Which of these 12 crystals that contain gallium has a minimum direct gap of 2.59 eV, within 0.09 eV? I calculate the minimum direct gap one candidate at a time, with r2SCAN+D3(BJ)-ATM in the unnamed code.

Each candidate's mean nearest-neighbour distance, taken from earlier calculations, is shown below.

| candidate | structure | mean nearest-neighbour distance (Å) |
|---|---|---|
| AlGaAu2O4 | R-3m | 1.9907 |
| Al2GaInN4 | I-4 | 1.9282 |
| Ga5SbAs4 | Imm2 | 2.4612 |
| GaCuSe2 | I-42d | 2.4037 |
| Ga2O3 | R3m | 1.9376 |
| GaSe | P6_3mc | 2.4448 |
| GaInS3 | Cmc2_1 | 2.3287 |
| Ga3Sb2P | I-4m2 | 2.5210 |
| Al2GaSb3 | P3m1 | 2.6543 |
| Sc2AlGaO6 | Cm | 1.9164 |
| Ga4C3 | R-3m | 2.0028 |
| Al3GaSb2AsP | Pm | 2.4646 |

Earlier results for crystals that contain gallium show that those with a larger mean nearest-neighbour distance mostly have a smaller minimum direct gap. I use this to choose candidates. Starting with Al3GaSb2AsP: 1.15 eV. Too low a result was obtained, and the next candidate, Ga4C3, was picked for its smaller mean nearest-neighbour distance of 2.0028 Å. Its result is 1.52 eV. That is below the target. Next is Al2GaInN4, with a smaller mean nearest-neighbour distance of 1.9282 Å. Result: 2.59 eV. This crystal fits, which ends the search.